Among 13 crystals of space group P3m1, I look for a shear modulus of 21.5 GPa within 3.0 GPa. Each candidate is calculated in turn with SevenNet-0 in SevenNet. I start from the mean nearest-neighbour distance values of the candidates, known from earlier calculations and collected in the following table.

| candidate | mean nearest-neighbour distance (Å) |
|---|---|
| MnCd2NiS4 | 2.37 |
| CoNiPtSi6 | 2.32 |
| GdLuO3 | 2.26 |
| Zr3Ni2PdSi3 | 2.48 |
| MnFeCo4Ni2 | 2.45 |
| YScIn | 3.10 |
| CuAgCl2 | 2.39 |
| AuSbTe2 | 2.84 |
| ZrTiMoN3 | 2.17 |
| Al4Bi2SbP | 2.61 |
| VMo7N8 | 2.11 |
| MgZn2SeS2 | 2.40 |
| MgCu3O4 | 1.96 |

Since earlier results for crystals of space group P3m1 mostly pair a larger mean nearest-neighbour distance with a lower shear modulus, I use the mean nearest-neighbour distance to pick which candidate to try. AuSbTe2 is calculated first and gives 1.9 GPa. The result falls short of the target. I therefore choose Al4Bi2SbP, whose mean nearest-neighbour distance is smaller at 2.61 Å, and obtain 16.1 GPa. A straight line through the last two results puts the target at a mean nearest-neighbour distance of about 2.52 Å. Of the remaining candidates, Zr3Ni2PdSi3 (2.48 Å) comes closest and gives 20.6 GPa. I find the target of 21.5 GPa met by Zr3Ni2PdSi3, with 20.6 GPa, after three runs.